To see at which biaxial strain in the (110) plane Ba2TaInO6 (P4/mmm) attains a minimum direct gap of 2.469 eV, within 0.009 eV, we run a sequence of calculations with LAK in VASP. The geometry of each crystal comes from an earlier relaxation with PBEsol. We should keep in mind that runs can only be made at the following settings: -1.5, -1, -0.5 and 0 %.

A first run at 0 % yields 2.586 eV. With the first run at one end of the range and its value too high, there is only one direction left to search. −1 % comes next and yields 2.467 eV. That lies within the tolerance of the target, so the search ends here.